For 13 crystals that contain gallium, the aim is to find one with a density of states near the Fermi level of 0.47 states/eV per atom (tolerance 0.02 states/eV per atom). The density of states near the Fermi level was obtained one candidate at a time, using PBEsol in Quantum ESPRESSO 7.5.

From earlier calculations, mean nearest-neighbour distance is available for every candidate and is given in the table below.

| candidate | mean nearest-neighbour distance (Å) |
|---|---|
| Ga3Ni5 (Cmmm) | 2.4354 |
| Al2Ga2Sb3N (P-4m2) | 2.4436 |
| Ga3Ir4Si (Im-3m) | 2.6045 |
| Al2GaPN4 (I-42m) | 1.8134 |
| Ga2CuSnN4 (P-6m2) | 1.9812 |
| VGaNi2 (Heusler) | 2.4773 |
| Ga4AsPN2 (Pm) | 2.0680 |
| LaGaHg (P-6m2) | 2.9070 |
| Ti4Ga2CN (P-3m1) | 2.2508 |
| Ga2Pb (CdI2 type) | 2.8262 |
| GaCuAg (I4mm) | 2.5975 |
| NbGaP (P-62m) | 2.5770 |
| LiGa2Ir (Heusler) | 2.6023 |

Among crystals that contain gallium, mean nearest-neighbour distance and density of states near the Fermi level mostly rise together according to earlier results. This trend was used to pick the next candidate.

1. NbGaP was calculated first and gives 0.50 states/eV per atom.
2. Too high a value is obtained, so the search moves to a smaller mean nearest-neighbour distance. VGaNi2, at 2.4773 Å, gives 0.90 states/eV per atom.
3. The rule of thumb fails for VGaNi2, whose result is further from the target. This shows that mean nearest-neighbour distance is not the whole story, and the search continues. As the result is above the target, Ga2CuSnN4 was chosen next for its smaller mean nearest-neighbour distance (1.9812 Å). This gives 0.20 states/eV per atom.
4. A straight line through the last two results puts the target at a mean nearest-neighbour distance of about 2.1726 Å. Of the remaining candidates, Ti4Ga2CN comes nearest (2.2508 Å), and it gives 0.41 states/eV per atom.
5. A linear estimate from the last two results places the target near a mean nearest-neighbour distance of 2.3278 Å. The closest remaining candidate is Ga3Ni5, at 2.4354 Å, which gives 0.47 states/eV per atom.

The search therefore stops here, since this is the crystal that was sought.